This memo reports a search for the pressure at which Co2Ni2As3P (Pmm2) has a density of 8.487 g/cm³, to within 0.040 g/cm³. All runs use PBEsol in VASP. Only the following settings can be checked: 0, 5, 10, 15 and 20 GPa.

At 0 GPa, the starting point, the result is 7.764 g/cm³.

At this stage the value is too low. Given that pressure raises the density, 5 GPa is the setting to try. It returns 7.974 g/cm³.

Drawing a straight line through the last two results puts the target near 17.2 GPa. At 15 GPa, the nearest setting available, the result is 8.343 g/cm³.

On a linear estimate the target lies at about 18.9 GPa. Running at the nearest available setting, 20 GPa, yields 8.507 g/cm³.

The result meets the target (8.487 g/cm³) within tolerance. Search complete.